Target: a surface energy of 0.527 J/m², within 0.060 J/m², among 10 films that contain gallium. Each candidate is calculated in turn with SevenNet-l3i5 in SevenNet. Below are the candidates with their mean nearest-neighbour distance, obtained in earlier calculations.

```
candidate           crystal structure    film  mean nearest-neighbour distance (Å)
AlGa2In2As5(11-20)                R3m   8.4 Å                                 2.51
Ga4As3P(11-20)                    R3m   6.0 Å                                 2.42
GaAs(110)                 zinc blende   8.1 Å                                 2.46
Ga2InAs3(11-20)                  P3m1   8.3 Å                                 2.49
AlGa2N3(100)                     Imm2   7.9 Å                                 1.88
GaP(11-20)                   wurtzite  11.5 Å                                 2.35
YGaPt(10-10)                    P-62m  12.6 Å                                 2.76
Al2GaInN4(100)                    I-4  11.5 Å                                 1.90
GaSb(100)                       I-4m2   8.2 Å                                 2.81
LiGaO2(001)                  P4_12_12   4.8 Å                                 1.84
```

Among films that contain gallium, a larger mean nearest-neighbour distance has mostly gone with a lower surface energy in earlier results, and the search uses this as a guide.

Ga4As3P(11-20) was calculated first and gives 0.619 J/m². Too high. Moving to a larger mean nearest-neighbour distance, the next candidate is GaAs(110) (2.46 Å), which gives 0.548 J/m². That matches the target of 0.527 J/m², and the search ends after two runs.